The aim is to find, among 11 crystals of four elements, one with a maximum zone-centre phonon frequency without LO shift of 360.10 cm⁻¹ to within 9.00 cm⁻¹. Candidates are calculated one after another using LDA in CP2K 2026.2. For each candidate, the bulk modulus is known from earlier calculations and is given here.

```
candidate	structure	bulk modulus (GPa)
AlBSbAs	Pmm2	83.57
Bi2Sb2Te5Se	Pm	39.45
Al2GaSb2As	Imm2	60.89
AlIn2AsP2	I-4m2	72.37
Ga2InBi2P	I-4m2	52.32
AlGaIn2Sb4	P-4m2	51.20
Pb4TeSe2S	Pmmm	58.00
Zr2TiSnS8	P2/m	46.63
Ge2SnTe2Se	P3m1	45.14
GaIn3SbAs3	Amm2	56.41
Al2GaSbAs2	P3m1	65.63
```

Guided by earlier results for crystals of four elements, in which a higher bulk modulus mostly came with a higher maximum zone-centre phonon frequency without LO shift, the search picks its candidates accordingly.

1. First in line is Ge2SnTe2Se. Its calculated maximum zone-centre phonon frequency without LO shift is 177.72 cm⁻¹.
2. Too low a result leads to Al2GaSb2As, a candidate with a higher bulk modulus (60.89 GPa). The calculation gives 354.12 cm⁻¹.

Since its value falls within the tolerance, this crystal is the one sought.